For CaF2 (fluorite), the thickness of a film with (111) faces is sought at which the electron affinity equals 1.188 eV to within 0.004 eV. The runs are done with HSE06@PBE in GPAW 26.7.0. Geometries were taken from a prior relaxation with PBE. Runs are available only at 6.4, 9.6, 12.7 and 15.9 Å.

The first run, at 6.4 Å, gives 1.264 eV.

With the extreme setting, the first result was too high. The search therefore continued on the one remaining side with 12.7 Å, which gave 1.188 eV.

The value is close enough to the target, so no further run is needed. The search took two runs.